Using LDA in VASP 6.6.1, I looked for the strain along [11-20] under uniaxial stress that brings the mean nearest-neighbour distance of SiC (P-6m2) to 1.756 Å, to within 0.001 Å. I should say that runs are possible at -3, -2, -1 and 0 % and at nothing in between.

The first run was at 0 %, with a result of 1.777 Å. The value so far is too high. Since stretching a crystal usually moves its atoms apart, the next setting belongs on the side that corrects this, so I tried -1 %, which gives 1.770 Å. The linear estimate from the two latest runs is about -3.0 %. At -3 %, the nearest setting available, the result was 1.756 Å. This result is close enough to 1.756 Å, so no further runs are needed. The search took three runs in total.

For reference, this is the full list of runs, in the same order as they were carried out.

```
strain (%)  mean nearest-neighbour distance (Å)
0                                         1.777
-1                                        1.770
-3                                        1.756
```